It is asked at which share of O replaced by N the density of states near the Fermi level of CuO (P4_2/mmc) reaches 0.58 states/eV per atom, within 0.01 states/eV per atom. The question is answered by calculations with PBE in Quantum ESPRESSO 7.5. The settings open to calculation are restricted to 0, 6.25, 12.5 and 25 %.

The starting point is 6.25 %, for which 0.55 states/eV per atom is found. This value is too low. Since a single run does not show in which direction to proceed, a second run is made at 0 %. It gives 0.58 states/eV per atom. The deviation from the target of 0.58 states/eV per atom is within the tolerance, so the search stops here, after two runs in all.